We now use the unnamed code and PBE to find out at what biaxial strain in the (0001) plane the minimum direct gap of Al3GaInAs5 (R3m) comes to 0.314 eV, allowing a tolerance of 0.007 eV. We are limited to a fixed set of settings here, namely -0.75, 0, +0.75 and +1.5 %, so no other values can be chosen.

A first run at +1.5 % returns 0.262 eV. Because the first run was already at an extreme setting and came out too low, only settings in the other direction remain. We therefore move to +0.75 %, which gives 0.300 eV.

We moved in the right direction, but not by enough. The next run is further on, at 0 %, and gives 0.334 eV. Between the neighbouring settings 0 % and +0.75 %, the result passes the target of 0.314 eV, yet neither lands within the tolerance. The search therefore ends without a match. The nearest result is 0.300 eV, for +0.75 %, and interpolating in a straight line puts the target at about +0.44 %.